# Finding among crystals of four elements a crystal with a target volume per atom

Out of 14 crystals of four elements, the aim was to find one with a volume per atom of 28.9 Å³, allowing 0.7 Å³. Candidates were calculated one after another with MACE-MPA-0+D3(BJ) in MACE 0.3.16. The table below listed the candidates with their mean atomic mass, which was known before the search began.

```
candidate           mean atomic mass (u)
Ta2WMoO11 (R3m)                     54.5
Hg3AsSe4I (P6_3mc)                 124.4
Y3AlIn4N8 (C222)                    54.1
LuAgSeO (I4_1md)                    94.5
Cs2LiLaCl6 (Fm-3m)                  62.4
Zn4SiGeO8 (I-4)                     35.0
Ga2Tl2TeSe3 (P3m1)                 114.1
Li3AuH4O4 (Cm)                      23.8
CaMg2Hg3O6 (C2/m)                   65.5
Nb2SbAsO8 (Pm)                      42.5
ScInCdO4 (R3m)                      48.0
LaGaBi2O6 (R3)                      72.3
AlGaCu2O4 (P-3m1)                   36.0
Ga2CuAgSe4 (I-4)                    78.3
```

Among crystals of four elements, earlier results showed that the volume per atom was mostly larger where the mean atomic mass was higher. The search followed this trend. For the first candidate, Ta2WMoO11, the calculation gave 16.6 Å³. The value lay below the target, so the search moved to a higher mean atomic mass. For Ga2Tl2TeSe3, with 114.1 u, the calculation gave 27.8 Å³. Drawing a straight line through the last two results, we estimated that the target lay at a mean atomic mass of about 120.0 u. The closest remaining candidate was Hg3AsSe4I (124.4 u), which gave 29.3 Å³. The value was close enough to 28.9 Å³, and the search stopped with this crystal.